# Adjusting the density of Al6GaN7 (R3m) by varying the pressure

A search was made for the pressure at which the density of Al6GaN7 (R3m) equals 3.79 g/cm³ to within 0.02 g/cm³, using SevenNet-l3i5+D3(BJ) as implemented in SevenNet 0.13.0. Calculations are available only at 0, 5, 10 and 20 GPa, so the search is confined to these settings.

A first run at 10 GPa produces 3.86 g/cm³. It is known that pressure raises the density. As the result so far was too high, the search continued with 0 GPa, yielding 3.69 g/cm³. Drawing a straight line through the last two points suggests a setting of about 5.9 GPa. The calculation at 5 GPa, the nearest possible value, gives 3.78 g/cm³. That result falls within the tolerance, which brought the search to an end.

The runs described above are listed in the following table in the order in which they were carried out.

| pressure (GPa) | density (g/cm³) |
|---|---|
| 10 | 3.86 |
| 0 | 3.69 |
| 5 | 3.78 |